**Data on Nb2C (CdI2 type): biaxial strain in the (0001) plane and the resulting density**

The aim is to find the biaxial strain in the (0001) plane at which the density of Nb2C (CdI2 type) reaches 7.766 g/cm³, to within 0.010 g/cm³. The density is calculated with PBEsol in VASP 6.6.1. Calculations are available only at the following settings: 0, +0.8, +1.6 and +2.4 %.

At 0 %, the first run yields 7.938 g/cm³.
As the result to date is too high, and because stretching a crystal usually lowers its density, the search moves to +1.6 %. This gives 7.768 g/cm³.
That is close enough to 7.766 g/cm³, and no further runs are made. In total two runs were needed.